### Locating the biaxial strain in the (100) plane at which HfO2 (P4_2/nmc) reaches a target volume per atom

This section determines the biaxial strain in the (100) plane that gives HfO2 (P4_2/nmc) a volume per atom of 11.266 Å³, within 0.030 Å³, from r2SCAN calculations in the unnamed plane-wave code. The available settings are limited to -2.4, -1.2, 0, +1.2 and +2.4 %.

Our starting point is +2.4 %, with a result of 11.414 Å³.

The current value is too high. Since stretching a crystal usually gives it more volume, the next run uses +1.2 % and gives 11.253 Å³.

This satisfies the tolerance, and the search concludes.

An interpolation between the runs places exactly 11.266 Å³ at about +1.30 %.